This section looks for a substitution energy of 8.300 eV among 10 point defects in crystals that contain oxygen, with a tolerance of 0.200 eV. Calculations use SevenNet-0 in SevenNet and are done one by one.

Earlier calculations give the change in volume per atom for each candidate. These values are listed below.

| candidate | crystal structure | defect | change in volume (%) |
|---|---|---|---|
| MgZnO2 | P4/mmm | N-doped, cell of 32 atoms | 0.094 |
| LaSc2RuO6 | R3 | Al-doped, cell of 40 atoms | −1.101 |
| LaAlO3 | I4/mcm | Pb-doped, cell of 40 atoms | 4.918 |
| SrLaAlO4 | I4mm | Br-doped, cell of 35 atoms | 4.814 |
| BaTiO3 | P4mm | F-doped, −2.4% biaxial strain in the (001) plane, cell of 30 atoms | −3.163 |
| TiO2 | P4_2/mnm | N-doped, cell of 24 atoms | 1.154 |
| Ba2HfTiO6 | Amm2 | F-doped, cell of 40 atoms | 0.183 |
| Zr3TiO8 | I-42m | F-doped, cell of 24 atoms | 2.178 |
| GeO2 | Pbcn | N-doped, cell of 24 atoms | 0.968 |
| MgSb2O6 | P4_2/mnm | Cl-doped, cell of 36 atoms | 4.078 |

Among point defects in crystals that contain oxygen, earlier results link a larger change in volume per atom to a higher substitution energy in most cases. We use this to choose.

1. The first candidate is Cl-doped MgSb2O6. Its substitution energy comes out at 3.291 eV.
2. The result falls short of the target. We move to Pb-doped LaAlO3, with a larger change in volume per atom of 4.918 %, and get 8.416 eV.

This meets the target of 8.300 eV. The search ends here.